Target: a mean nearest-neighbour distance of 1.952 Å, within 0.020 Å, for GaP (wurtzite). Setting varied: share of Ga replaced by B. Method: PBEsol in the unnamed code. Only the settings 0, 33.3, 50, 83.3 and 100 % can be computed.

A first calculation at 83.3 % returns 1.994 Å. The value lies above the target. With one point the direction is unknown, so a second run follows at 50 %, giving 2.064 Å.

The step took the value away from the target. Going to 100 % instead gives 1.952 Å. This matches the target within the tolerance. The search ends here, after three runs.